The question was which of 10 crystals of four elements had a band gap of 1.7 eV, within 0.2 eV. It was answered by PBE0 calculations in VASP, one candidate after another. The structures used here had first been relaxed with PBE.

Known values of mean atomic mass for the candidates are listed below.

| candidate | structure | mean atomic mass (u) |
|---|---|---|
| Mg2Cd2TeSe3 | P3m1 | 79.7 |
| LiNbZnO4 | P4_322 | 32.7 |
| ZrHf2GeO8 | C222 | 54.1 |
| CsBiTeSe | Pmm2 | 137.1 |
| NaInSi2O6 | C2/c | 29.0 |
| Na3NbH6O7 | R3 | 16.5 |
| Ba4Ti3SnO12 | R3m | 50.2 |
| Al4Te2SeS | Pm | 59.3 |
| AlCo4CuSe8 | F-43m | 68.4 |
| CdPbTeSe | Pmm2 | 131.5 |

Earlier results for crystals of four elements showed that those with a higher mean atomic mass mostly had a smaller band gap. This guided the choice of candidates. The first calculation, for NaInSi2O6, gave a band gap of 6.0 eV. The value exceeded the target, so the search moved to a higher mean atomic mass, taking CdPbTeSe (131.5 u). It gave 1.7 eV. This crystal met the target of 1.7 eV and was therefore the one sought.